Using HSE06@PBE in GPAW 26.7.0, we look for the pressure at which AlIn4BN6 (P3m1) has a minimum direct gap of 1.207 eV, give or take 0.004 eV. We did not relax the structures with the same method: that step was done with PBEsol. Runs are limited to 0, 4, 8, 12 and 16 GPa, and no other setting can be chosen.

Our first setting is 0 GPa. The result is 1.099 eV.

With the first result too low and the first setting already at the edge of the range, there is only one direction left to search. Running 8 GPa next gives 1.179 eV.

A linear estimate based on the last two runs points to about 10.8 GPa. At 12 GPa, the closest setting available, we obtain 1.200 eV.

The result moved toward the target without reaching it, so the next run goes further, to 16 GPa, and gives 1.209 eV.

Since this is close enough to 1.207 eV, within the tolerance, no further runs are needed. The search took four runs in total.

From interpolation between the runs, the setting for exactly 1.207 eV is about 15.11 GPa.